Problem: which of 13 crystals that contain tin has a bulk modulus of 73.02 GPa, within 5.00 GPa? I calculate the bulk modulus with PBEsol in VASP, one candidate at a time. I start from the volumes per atom found in earlier calculations, listed here for each candidate.

| candidate | volume per atom (Å³) |
|---|---|
| Zn3SnSe2S2 (Cmm2) | 22.586 |
| SnF2 (fluorite) | 16.227 |
| CdSnS2 (R-3m) | 21.793 |
| SrCaSn2O6 (Fm-3m) | 13.226 |
| MgCdSn2O6 (R3) | 12.135 |
| MgHfZnSnO6 (R3) | 11.317 |
| Mg2TiSnO6 (R3) | 10.778 |
| Hg2GeSnAs4 (I-4) | 26.695 |
| ZnCdSn2O4 (P4/mmm) | 13.839 |
| AuSn (P4/mmm) | 21.139 |
| LuRu2Sn (Heusler) | 16.860 |
| Al3Ni4Sn (Im-3m) | 12.642 |
| Ba2ZrSnO6 (Fm-3m) | 14.300 |

I choose using a trend from earlier results for crystals that contain tin: where the volume per atom is larger, the bulk modulus is mostly lower. First I calculate Hg2GeSnAs4: 58.07 GPa. Since that falls short, I pick Zn3SnSe2S2, with the smaller volume per atom of 22.586 Å³. Its result is 49.16 GPa. This is against the rule of thumb: Zn3SnSe2S2 lies further from the target. Other factors besides the volume per atom matter, so I keep searching. Since that falls short, I pick AuSn, with the smaller volume per atom of 21.139 Å³. Its result is 92.45 GPa. Linear estimate: a volume per atom of about 21.788 Å³. Among the remaining crystals CdSnS2 is closest, with 21.793 Å³, and I find 72.34 GPa. This is the crystal I was looking for, found after four runs.